Searching among oxygen vacancies for a given defect formation energy

The goal is a crystal with a defect formation energy of 6.488 eV, within 0.080 eV, from among 9 oxygen vacancies. Each candidate is computed separately using SevenNet-l3i5 in SevenNet 0.13.0. Values of the maximum shift of a host atom from earlier calculations are given below for all candidates.

| candidate | crystal structure | defect | max. shift of a host atom (Å) |
|---|---|---|---|
| Al3GaO6 | R3 | O vacancy (site 2 of 2), cell of 39 atoms | 0.527 |
| NaGdO2 | I4_1/amd | O vacancy, cell of 31 atoms | 0.122 |
| Y2ScAlO6 | R3 | O vacancy (next to 1 Al, 1 Sc and 2 Y), cell of 39 atoms | 0.135 |
| YScSi2O7 | C2/m | O vacancy (site 5 of 5), cell of 43 atoms | 0.267 |
| BaSrNb2O6 | P4/mmm | O vacancy (site 3 of 3), cell of 29 atoms | 0.099 |
| SiGeSn2O8 | Cmm2 | O vacancy (site 3 of 4), cell of 23 atoms | 0.664 |
| Zn2SiO4 | I-42d | O vacancy, cell of 27 atoms | 0.345 |
| ScAlGa2O6 | Cm | O vacancy (next to 1 Ga and 2 Sc), cell of 29 atoms | 0.835 |
| TaNO | P2_1/c | O vacancy, cell of 23 atoms | 0.173 |

Earlier results for oxygen vacancies show that those with a larger maximum shift of a host atom mostly have a lower defect formation energy. This guides the choice.

The calculation for the O vacancy in Y2ScAlO6, the first candidate, yields 7.371 eV. The value lies above the target. Next comes the O vacancy in Zn2SiO4, which has a larger maximum shift of a host atom, namely 0.345 Å, and gives 5.177 eV. Since the value is too low, the search moves to a smaller maximum shift of a host atom. The O vacancy in TaNO, with 0.173 Å, gives 5.588 eV. The search ends without a match. From the results so far and the rule guiding the search, the wanted crystal should have a maximum shift of a host atom between 0.135 Å and 0.173 Å. None of the untried candidates falls in that interval. The closest result was that of the O vacancy in Y2ScAlO6, at 7.371 eV.